At which biaxial strain in the (0001) plane does the in-plane stress of SiC (wurtzite) reach -4.5 GPa, within 0.9 GPa? We answer this with PBEsol calculations in Quantum ESPRESSO. The choice of setting is limited to -1.5, -0.75, +0.75 and +1.5 %.

The search begins at +0.75 %, which gives 4.4 GPa. So far the value is too high. We know that more stretching needs more tensile stress. The search therefore moves to -1.5 % and obtains -9.6 GPa. A straight line through the last two runs reaches the target at about -0.68 %. The nearest available setting is -0.75 %. It gives -4.7 GPa. This lies within the tolerance. The search stops here, after three runs.